### Finding a crystal with a chosen defect formation energy among point defects in crystals that contain barium

Our task is to find, among 12 point defects in crystals that contain barium, a crystal whose defect formation energy is 10.34 eV, within 0.50 eV. We use PBEsol in VASP 6.6.1 and calculate one candidate after another.

The table below lists the maximum shift of a host atom for each candidate, taken from earlier calculations.

```
candidate   crystal structure                                      defect  max. shift of a host atom (Å)
BaNa4S2Br2             P4/mmm            O interstitial, cell of 37 atoms                          0.413
BaSnO3       cubic perovskite                Ba vacancy, cell of 34 atoms                          0.148
BaO2                   I4/mmm                 O vacancy, cell of 23 atoms                          0.440
Ba2ZrHfO6              P4/mmm                Hf vacancy, cell of 39 atoms                          0.167
BaSr2Ti3O9             P4/mmm   O vacancy (site 1 of 4), cell of 29 atoms                          0.257
BaAu2                  P6/mmm                Ba vacancy, cell of 35 atoms                          0.075
Ba2HfTiO6                Amm2            H interstitial, cell of 31 atoms                          0.407
Ba2ZnWO6                Fm-3m          Zn-on-W antisite, cell of 40 atoms                          0.127
BaNaZrNbO6              F-43m           Na interstitial, cell of 31 atoms                          1.083
Ba2TiO4                I4/mmm  O vacancy (next to 2 Ti), cell of 34 atoms                          0.142
Ba2SrHf3O9               Cmmm   O vacancy (site 3 of 4), cell of 29 atoms                          0.255
BaZn2As2               I4/mmm                As vacancy, cell of 24 atoms                          0.205
```

Here is a helpful pattern from earlier results: among point defects in crystals that contain barium, the defect formation energy mostly falls as the maximum shift of a host atom rises. So we let the maximum shift of a host atom guide our choice.

1. We begin with the Na interstitial in BaNaZrNbO6, and the result is 1.04 eV.
2. Too low. So we look for a smaller maximum shift of a host atom and choose the O vacancy in BaO2, at 0.440 Å. Its result is -2.19 eV.
3. The O vacancy in BaO2 moved us away from the target, which the rule of thumb did not predict. This shows that the maximum shift of a host atom is only part of the story. We continue the search. Since the result is too low, the next candidate should have a smaller maximum shift of a host atom. We take the Zn-on-W antisite in Ba2ZnWO6 (0.127 Å) and get 10.41 eV.

So this is the crystal we were looking for, and the search stops here after three runs.